# Matching a wanted minimum direct gap within sheets that contain germanium

The task is to find, among 13 sheets that contain germanium, one with a minimum direct gap of 1.8 eV (within 0.1 eV). Candidates are calculated one by one using r2SCAN+rVV10 in VASP 6.6.1.

Earlier calculations give the mean nearest-neighbour distance for each candidate:

| candidate | form | mean nearest-neighbour distance (Å) |
|---|---|---|
| ScGe2SbS5 | single layer | 2.627 |
| Ge2Bi2Se5 | 2 layers | 2.826 |
| Ge2BiSb3Te8 | single layer | 2.951 |
| GeS | 2 layers | 2.416 |
| GeSnSb4Te8 | 2 layers | 3.001 |
| GeSn2Se6 | single layer | 2.604 |
| GeO | 2 layers | 2.056 |
| GeSb2Te3S | single layer | 2.895 |
| Sc2Ge2Se5 | single layer | 2.709 |
| GeSnS3 | 2 layers | 2.292 |
| Sc2Ge2S5 | 2 layers | 2.589 |
| GeSb2Te3Se | single layer | 2.893 |
| Ge2Sb2Se5 | 2 layers | 2.788 |

Among sheets that contain germanium, a larger mean nearest-neighbour distance has mostly gone with a smaller minimum direct gap in earlier results. That guides the choice here.

We start with GeSb2Te3S and get 0.6 eV.

The value falls short, so we pick GeO, with a smaller mean nearest-neighbour distance of 2.056 Å. Its result is 1.8 eV.

Found it after two runs. The search ends.